The goal is a volume per atom of 12.522 Å³ for AlIn2Cu3O6 (C2/m), give or take 0.020 Å³. The question is what biaxial strain in the (001) plane gets there. We use PBEsol calculations in the unnamed code to find out. Runs were possible at a fixed set of settings only. These were 0, +1, +2 and +3 %.

At 0 %, the calculation gives 12.393 Å³.
The search tries +2 % next and gets 12.648 Å³. The reason for this choice is simple. The value was too low, and stretching a crystal usually gives it more volume.
A straight line through the last two runs hits the target at about +1.0 %. The nearest available setting is +1 %. It gives 12.521 Å³.
The value is within the tolerance. No further runs are needed.